Which of the 14 crystals that contain vanadium reaches a formation energy of -2.23 eV/atom, within 0.10 eV/atom? The candidates are calculated in turn with PBEsol, using VASP.

Values of the volume per atom from earlier calculations are available for all candidates and are listed below.

| candidate | structure | volume per atom (Å³) |
|---|---|---|
| CaVAsO6 | Cm | 14.5 |
| VNi3 | Pmmn | 10.8 |
| V2AlBiO8 | P-1 | 11.2 |
| VW2MoSi8 | P-1 | 13.2 |
| Hf2NbVO8 | Pmm2 | 10.3 |
| Cs2LiVS4 | Fddd | 29.7 |
| V4Co4Si3Ge | P-43m | 13.0 |
| VAl | WC type | 14.1 |
| VZn3N3 | P6_3/mmc | 11.8 |
| LaVO3 | cubic perovskite | 11.3 |
| ZrV2 | cubic Laves | 15.9 |
| HfTiV2O8 | P1 | 10.3 |
| V2GaInO8 | P-1 | 10.4 |
| NbV2WSi4 | Pmm2 | 14.0 |

In earlier results for crystals that contain vanadium, the volume per atom and the formation energy mostly rise together: a larger volume per atom goes with a higher formation energy. This is used to select the next candidate. For LaVO3, taken first, the result is -3.02 eV/atom. This is too low, so a crystal with a larger volume per atom is chosen next: CaVAsO6, with a volume per atom of 14.5 Å³. It gives -2.20 eV/atom. The result falls within the tolerance, and the search among the crystals stops here after two runs.